At which pressure does the volume per atom of YSc2InN4 (P4mm) reach 12.30 Å³, within 0.03 Å³? This question is answered by calculations with MACE-MPA-0 in MACE. Runs are available at 0, 2.5, 5 and 7.5 GPa and at no other settings.

A first calculation is made at 0 GPa. The result is 12.82 Å³.

It is known that pressure lowers the volume per atom. With the present value too high, the search therefore continues with 5 GPa, and the result is 12.47 Å³.

A straight line through the last two runs reaches the target at about 7.4 GPa. The nearest available setting is 7.5 GPa, which gives 12.31 Å³.

With this value the target of 12.30 Å³ is met within the tolerance, and the search is finished.